# Thickness of a film with (10-10) faces as a route to a target band gap in Sr2MgH6 (P-3m1)

At what thickness of a film with (10-10) faces does the band gap of Sr2MgH6 (P-3m1) reach 1.19 eV within 0.02 eV? Runs with PBEsol in GPAW 26.7.0 settle this. Calculations are available only at 4.7, 9.4, 14.1 and 18.7 Å, so the answer must be chosen from these settings.

A first calculation at 18.7 Å yields 1.66 eV.

The value from the first run, made at a limiting setting, exceeds the target. The search therefore continues on the only side left, where 14.1 Å gives 1.62 eV.

The change was in the right direction yet fell short, and 9.4 Å is tried next, with 1.55 eV as the result.

As the previous step helped but did not suffice, the setting is moved on to 4.7 Å. The result is 1.18 eV.

The target of 1.19 eV is thereby reached within the tolerance, after four runs in total.